Looking through crystals of space group C222_1 for a set value of minimum direct gap

We are looking for a crystal with a minimum direct gap of 0.496 eV, give or take 0.100 eV, among 10 crystals of space group C222_1. Each candidate is calculated in turn with r2SCAN, using VASP 6.6.1.

The table below gives the mean nearest-neighbour distance of every candidate, taken from earlier calculations.

```
candidate,mean nearest-neighbour distance (Å)
K4ZnBi2,3.1678
SiGeO4,1.6414
SnO2,1.9312
SnPbF4,2.1997
Na2HgSiO4,1.8683
CsCuBr3,2.6679
AlIn2Sb3,2.7344
K4ZnP2,2.8458
K4ZnSb2,3.1050
K4ZnAs2,2.9241
```

Among crystals of space group C222_1, a larger mean nearest-neighbour distance has mostly gone with a smaller minimum direct gap in earlier results. The search uses this as a guide.

A first run on Na2HgSiO4 returns a minimum direct gap of 2.143 eV. As the result is above the target, the next candidate should have a larger mean nearest-neighbour distance. CsCuBr3, at 2.6679 Å, comes out at 0.464 eV. This is the crystal we were looking for, so the search stops here.